### Finding the biaxial strain in the (0001) plane that gives Pd2TeSe (P-6m2) a target mean nearest-neighbour distance

The question addressed here is what biaxial strain in the (0001) plane gives Pd2TeSe (P-6m2) a mean nearest-neighbour distance of 2.745 Å, to within 0.002 Å. Each step is a calculation with PBE, carried out in CP2K 2026.2. The available settings are limited to -2, -1, 0, +1 and +2 %.

At 0 %, the starting point, the result is 2.758 Å.

The current value is too high, and stretching a crystal usually moves its atoms apart. The search therefore continued with -2 %, which produced 2.734 Å.

Drawing a straight line through the last two results puts the target near -1.1 %. At -1 %, the nearest setting available, the value is 2.746 Å.

The result falls within the tolerance, which completes the search.